Among 11 crystals of space group P6_3/mmc, a crystal with a density of 3.50 g/cm³ ± 0.30 g/cm³ is sought. Candidates are calculated one by one with PBEsol in the unnamed plane-wave code.

Candidates and their known mean atomic mass:

| candidate | mean atomic mass (u) |
|---|---|
| Ti2GaC | 44 |
| In2Sb | 117 |
| Ti2AlC | 34 |
| Ti2InC | 56 |
| ZrPt3 | 169 |
| P | 31 |
| PbS | 120 |
| Be3N2 | 11 |
| Co3Mo | 68 |
| Co | 59 |
| Ti3Si | 43 |

The selection uses a trend seen in earlier results for crystals of space group P6_3/mmc: a higher mean atomic mass mostly comes with a higher density.

Starting with Be3N2 gives 2.70 g/cm³. The result is too low. P, with a higher mean atomic mass of 31 u, follows and gives 3.53 g/cm³. This crystal satisfies the tolerance for the target value 3.50 g/cm³, which ends the search after two runs.